You wanted to know what pressure brings the mean nearest-neighbour distance of Mg2Sn (antifluorite) to 2.8940 Å, give or take 0.0020 Å. I ran MACE-MPA-0 calculations in MACE to find out. Bear in mind that the only settings available for runs are 0, 0.5, 1 and 2 GPa.

Starting at 0 GPa, I obtained 2.9334 Å.

So far the value had come out too high. As pressure usually brings the atoms closer together, the sensible next step was 0.5 GPa, and that run gave 2.9227 Å.

A straight line through the last two runs reaches the target at about 1.84 GPa. The nearest available setting is 2 GPa, which gave 2.8937 Å.

That falls within the tolerance, so no further runs were needed.